**Setting the in-plane stress of AlSb (wurtzite) by varying the biaxial strain in the (0001) plane**

We ask at which biaxial strain in the (0001) plane the in-plane stress of AlSb (wurtzite) reaches -1.80 GPa, within 0.20 GPa. We answer this with MACE-MPA-0+D3(BJ) calculations in MACE. Calculations are available only at -1.5, -0.75, +0.75 and +1.5 %.

At +0.75 %, the first calculation yields 0.83 GPa.

The result to date is too high. The next step follows from the fact that more stretching needs more tensile stress. Setting -1.5 % gives -1.77 GPa.

With this result inside the tolerance, the search stops.